# Tuning the minimum direct gap of WMoSe4 (P-6m2) by biaxial strain in the (0001) plane

The question is which biaxial strain in the (0001) plane brings the minimum direct gap of WMoSe4 (P-6m2) to 1.519 eV, within 0.030 eV. It is answered by r2SCAN calculations carried out with VASP. The crystal structures had been relaxed with PBE+D3(BJ) before these calculations. Runs are available at -1.5, 0, +1.5 and +3 % and at no intermediate or further settings.

The first run, at 0 %, gives 1.440 eV. Too low a value was obtained. With only one run the direction is unknown, so a second one is done at +3 %. It gives 1.150 eV. A straight line through the last two runs reaches the target at about -0.8 %. The nearest available setting is -1.5 %, which gives 1.607 eV. The results for the neighbouring settings -1.5 % and 0 % enclose 1.519 eV, but both miss it by more than the tolerance. The search therefore finds no suitable setting. The closest value is 1.440 eV for 0 %, and a straight line between the two results gives about -0.7 %.